Screening films that contain gallium for a target ionisation energy

To find which of 12 films that contain gallium has an ionisation energy of 5.38 eV within 0.04 eV, I calculated the ionisation energy for one candidate at a time with HSE06 in VASP 6.6.1. The crystal structures were relaxed beforehand with PBE, not with the method used for these values. The band gap of every candidate is available from previous calculations, listed below.

```json
[
  {"candidate": "AlGa2SbAs2(11-20)", "crystal structure": "P3m1", "film": "6.3 Å", "band gap (eV)": 0.9},
  {"candidate": "GaP(110)", "crystal structure": "zinc blende", "film": "9.7 Å", "band gap (eV)": 1.7},
  {"candidate": "Ga2In2AsP3(11-20)", "crystal structure": "R3m", "film": "4.1 Å", "band gap (eV)": 2.5},
  {"candidate": "Ga3Sb2P(100)", "crystal structure": "I-4m2", "film": "8.5 Å", "band gap (eV)": 1.0},
  {"candidate": "AlGaSbAs(11-20)", "crystal structure": "P3m1", "film": "6.3 Å", "band gap (eV)": 1.2},
  {"candidate": "GaIn2Sb3(010)", "crystal structure": "Imm2", "film": "20.7 Å", "band gap (eV)": 0.7},
  {"candidate": "Ga2BAs3(100)", "crystal structure": "Imm2", "film": "7.6 Å", "band gap (eV)": 1.3},
  {"candidate": "AlGaSbP(11-20)", "crystal structure": "P3m1", "film": "8.3 Å", "band gap (eV)": 1.9},
  {"candidate": "GaCuPCl(11-20)", "crystal structure": "R3m", "film": "7.7 Å", "band gap (eV)": 2.9},
  {"candidate": "Ga3SbP2(010)", "crystal structure": "Imm2", "film": "12.2 Å", "band gap (eV)": 1.1},
  {"candidate": "Ga2InSbAs2(11-20)", "crystal structure": "P3m1", "film": "4.3 Å", "band gap (eV)": 1.9},
  {"candidate": "Ga2SbP(100)", "crystal structure": "Pmn2_1", "film": "8.3 Å", "band gap (eV)": 1.9}
]
```

A rule of thumb from earlier work on films that contain gallium: where the band gap is larger, the ionisation energy is mostly higher. This guides the choice here.

The first candidate is AlGaSbP(11-20), and its ionisation energy comes out at 5.46 eV. Too high. A smaller band gap should help, so GaP(110) is next, with a band gap of 1.7 eV, and it gives 5.78 eV. With GaP(110) the value went the wrong way, which shows that the band gap is not the only factor. We are above the target, so I chose Ga3SbP2(010), which has a smaller band gap (1.1 eV). The calculation gives 4.93 eV. Fitting a straight line to the last two results gives a band gap of about 1.4 eV. The remaining candidate closest to that is Ga2BAs3(100) (1.3 eV), and it comes out at 5.35 eV. So this crystal is the one, found after four runs.